The aim is to find the pressure that brings the density of NaHf2BiO6 (P4/mmm) to 8.737 g/cm³, within 0.040 g/cm³. This is done by a sequence of calculations with PET-OMAD-S in UPET. The settings open to calculation are restricted to 0, 5, 10 and 20 GPa.

A first calculation is made at 0 GPa, giving 8.472 g/cm³. Because the current result is too low and pressure raises the density, the search proceeds to 10 GPa. The value found there is 8.933 g/cm³. A straight line through the last two runs reaches the target at about 5.7 GPa. The nearest available setting is 5 GPa, which gives 8.713 g/cm³. The deviation from the target of 8.737 g/cm³ is within the tolerance, so the search stops here, after three runs in all.